Target: a Young's modulus of 112 GPa within 6 GPa, among 13 crystals of three elements. Each candidate is calculated in turn with SevenNet-0 in SevenNet 0.13.0.

The volume per atom of the candidates, from earlier calculations:

\begin{tabular}{lrr}
\hline
candidate & structure & volume per atom (Å³) \\
\hline
Ge3Te2Se & I4/mmm & 25.86 \\
Mn2FeCo & P4/mmm & 11.24 \\
Ga2Se2S & Cm & 24.89 \\
YNiSb & half-Heusler & 21.48 \\
Ga3SbP2 & P3m1 & 23.30 \\
MnSiO3 & R-3 & 9.88 \\
HfFeIr6 & Fm-3m & 14.76 \\
Co2CuAg & P-6m2 & 13.18 \\
SnC2O6 & C2 & 10.42 \\
MgHgBi & half-Heusler & 28.85 \\
GaCuO2 & R3m & 12.30 \\
WMoSi4 & P2 & 13.60 \\
CuBiO3 & R-3c & 14.16 \\
\hline
\end{tabular}

Among crystals of three elements, those with a larger volume per atom have mostly had a lower Young's modulus in earlier results, which guides the search. First candidate: MnSiO3, 181 GPa. The result is too high, which points to a larger volume per atom. The next candidate is therefore CuBiO3, with a volume per atom of 14.16 Å³, and it gives 85 GPa. By a straight line through the last two results, the target lies near a volume per atom of 12.96 Å³. Co2CuAg, at 13.18 Å³, comes nearest and gives 130 GPa. Above the target, so a larger volume per atom is tried next. WMoSi4, at 13.60 Å³, gives 114 GPa. This crystal is the one looked for, and the search ends here.